Which of these 11 crystals of space group I2_12_12_1 has a band gap of 3.4 eV, within 0.1 eV? We calculate the band gap for one candidate at a time, using PBEsol in GPAW.

The table below lists the formation energy for each candidate, taken from earlier calculations.

| candidate | formation energy (eV/atom) |
|---|---|
| ZrHfSiN4 | -1.430 |
| InCuSeS | -0.464 |
| MgGeAsP | -0.262 |
| MgSiAsP | -0.347 |
| MgZnSiO4 | -2.417 |
| SiGeSn2 | 0.081 |
| MgCdSeS | -0.954 |
| GaAuTeSe | -0.235 |
| MgSnAsP | -0.284 |
| MgPbAsP | -0.099 |
| LiGaSeS | -0.956 |

To choose well, we use what earlier results show for crystals of space group I2_12_12_1, namely that a higher formation energy mostly comes with a smaller band gap. First we calculate GaAuTeSe and get a band gap of 0.0 eV. We are below the target, which points to a lower formation energy. The next candidate is MgZnSiO4, with a formation energy of -2.417 eV/atom, and it gives 3.4 eV. That is the crystal we wanted. The search ends here.